A chosen effective electron mass sought among crystals that contain magnesium

Calculations with PBE+D3(BJ) in Quantum ESPRESSO, one candidate at a time, look for an effective electron mass of 0.426 mₑ within 0.010 mₑ among 13 crystals that contain magnesium. Geometries come from a relaxation with PBEsol. Known band gaps of the candidates, taken from earlier calculations, are listed below.

\begin{tabular}{lr}
\hline
candidate & band gap (eV) \\
\hline
Mg3Zn2O5 (I4/mmm) & 2.158 \\
Mg5Cd2Hg3TeSeS8 (Pm) & 0.373 \\
MgHgSe2 (P3m1) & 0.298 \\
MgZnAl4O8 (F-43m) & 4.529 \\
Mg3Hg3Se4S2 (Cm) & 0.456 \\
MgZnCdO3 (P3m1) & 1.145 \\
MgSiO3 (C2/m) & 4.653 \\
Mg3Se2S (Imm2) & 2.755 \\
MgZnO2 (Pmn2\_1) & 1.906 \\
MgCd3Se2S2 (P3m1) & 0.947 \\
Mg2SiGeO6 (Cm) & 3.526 \\
MgHgS2 (P3m1) & 0.794 \\
MgZn3O4 (Cm) & 1.368 \\
\hline
\end{tabular}

The search is guided by earlier results for crystals that contain magnesium: where the band gap is larger, the effective electron mass is mostly larger as well.

Starting with Mg3Se2S: effective electron mass 0.215 mₑ.

Below the target, so a larger band gap is tried next. MgSiO3, at 4.653 eV, gives 0.431 mₑ.

Match found after two runs: this crystal meets 0.426 mₑ within tolerance.